To find which of 9 crystals that contain nitrogen reaches a band gap of 3.46 eV within 0.10 eV, we ran PBEsol calculations in ABINIT 10.8.3, one candidate at a time. Each candidate's mean atomic mass was available before the search:

\begin{tabular}{lr}
\hline
candidate & mean atomic mass (u) \\
\hline
ZrNF (half-Heusler) & 41 \\
Al7GaN8 (P3m1) & 23 \\
Li2CN2 (I4/mmm) & 11 \\
VWN2 (P-6m2) & 66 \\
TiSiN2O (Cc) & 24 \\
GaIn3N4 (R-3m) & 59 \\
GaInSbN (Pm) & 80 \\
Y2AlBN4 (Pm) & 34 \\
AlIn5N6 (Cm) & 57 \\
\hline
\end{tabular}

Earlier results had shown that, for crystals that contain nitrogen, the mean atomic mass and band gap mostly move in opposite directions, a higher mean atomic mass going with a smaller band gap. This informed the choice. The search began with Y2AlBN4. Its band gap was 0.34 eV. This was too low, so a crystal with a lower mean atomic mass came next: Li2CN2, whose mean atomic mass is 11 u. It gave 3.66 eV. Since the result was too high, we chose Al7GaN8, with a higher mean atomic mass (23 u). Its result was 3.45 eV. This crystal met 3.46 eV, which ended the search after three runs.